Tuning the density of Li2VSe2 (Fmm2) by biaxial strain in the (001) plane

The task is to find the biaxial strain in the (001) plane at which Li2VSe2 (Fmm2) has a density of 3.627 g/cm³, to within 0.009 g/cm³. The calculations use PET-OMat-S in UPET. The calculations can be set up for the following settings and no others: -2, -1, 0, +1 and +2 %.

We start at 0 % and obtain 3.582 g/cm³. It is known that stretching a crystal usually lowers its density. The value so far is too low, so the next run uses −2 %, with a result of 3.680 g/cm³.

Fitting a straight line to the last two results puts the target near −0.9 %. The run at −1 %, the nearest setting, gives 3.631 g/cm³. The result lies within the tolerance, and the target of 3.627 g/cm³ is met after three runs.

The table below lists all runs described above, in the order in which they were made.

```
strain (%)  density (g/cm³)
0                     3.582
−2                    3.680
−1                    3.631
```